# Locating a target density of states near the Fermi level among films that contain tungsten

The question is which of 10 films that contain tungsten has a density of states near the Fermi level of 0.736 states/eV per atom, within 0.030 states/eV per atom. The density of states near the Fermi level is calculated with r2SCAN+rVV10 in the unnamed plane-wave code, one candidate at a time. The following table gives, for each candidate, the mean nearest-neighbour distance obtained in earlier calculations.

```
candidate	crystal structure	film	mean nearest-neighbour distance (Å)
Ru3W3S2O10(100)	–	10 Å, S at the surface	1.97
Ru3W3Se2O10(100)	–	10 Å, Se at the surface	1.99
NbWMo2(010)	Cmm2	6.8 Å	2.70
RuWN(100)	P4/nmm	7.0 Å	2.18
TaWMo(100)	I4mm	6.4 Å	2.62
TaWC(11-20)	P3m1	6.1 Å	2.09
RuWO4(100)	–	10 Å, O at the surface	1.92
Ta3WMo2(110)	P4/mmm	4.5 Å	2.66
WSiC2(11-20)	P3m1	6.2 Å	1.88
WMoN2(11-20)	P3m1	4.4 Å	1.96
```

Earlier results for films that contain tungsten show that those with a larger mean nearest-neighbour distance mostly have a higher density of states near the Fermi level. The choice of candidate follows this rule.

First, Ta3WMo2(110) is calculated, giving 1.125 states/eV per atom. Too high. Moving to a smaller mean nearest-neighbour distance, the next candidate is RuWN(100) (2.18 Å), which gives 0.613 states/eV per atom. This result is too low, so a crystal with a larger mean nearest-neighbour distance is taken next: TaWMo(100), with a mean nearest-neighbour distance of 2.62 Å. It gives 0.717 states/eV per atom. This is the crystal in question, and no further candidates need be examined.